Using PBE in CP2K, we calculate the electron affinity of 14 single layers that contain iodine one after the other until one reaches 3.71 eV within 0.09 eV. The following table gives, for every candidate, the band gap known from earlier calculations.

| candidate | band gap (eV) |
|---|---|
| HgGeI4 | 1.1 |
| YBiI6 | 2.9 |
| Cd2I3Cl | 2.3 |
| NaInI4 | 1.5 |
| TaIBrO | 0.9 |
| CaI2 | 4.1 |
| Cd2I2BrCl | 2.5 |
| NbSeSI2 | 1.4 |
| NaGaI4 | 1.1 |
| VIBrO | 0.6 |
| SnPbI4 | 2.2 |
| CdGeI4 | 2.1 |
| CdSnI4 | 1.9 |
| BaIF | 4.6 |

The choice of the next candidate follows a trend seen in earlier results for single layers that contain iodine: a larger band gap mostly comes with a smaller electron affinity. We take Cd2I3Cl first and obtain an electron affinity of 4.20 eV. This result is too high, so we turn to a crystal with a larger band gap: YBiI6, whose band gap is 2.9 eV. It gives 3.72 eV. This crystal matches the target 3.71 eV and ends the search after two runs.